The question is which of 8 crystals of four elements reaches an effective electron mass of 0.555 mₑ, within 0.020 mₑ. Each candidate is calculated in turn, with PBEsol in CP2K. Known values of minimum direct gap from earlier calculations are given in the table for each candidate.

\begin{tabular}{lrr}
\hline
candidate & structure & minimum direct gap (eV) \\
\hline
La3YSc4O12 & Im-3m & 2.52 \\
BaCuTeF & P4/nmm & 0.75 \\
AlGaIn2S6 & R3 & 0.98 \\
Li2TaNbO6 & C2 & 3.80 \\
K4CdAsP & R3m & 0.81 \\
ZnIn4CdO8 & F-43m & 1.03 \\
YTlGe2N4 & I-4 & 0.83 \\
BaSc2HfO6 & P4/mmm & 1.62 \\
\hline
\end{tabular}

Guide for the search: in earlier results for crystals of four elements, the effective electron mass is mostly larger where the minimum direct gap is larger.

The search starts with K4CdAsP. Result: 0.241 mₑ. Below the target. Next candidate: BaSc2HfO6, with a larger minimum direct gap of 1.62 eV. Result: 0.561 mₑ. With 0.561 mₑ, BaSc2HfO6 meets the target. The search ends after two runs.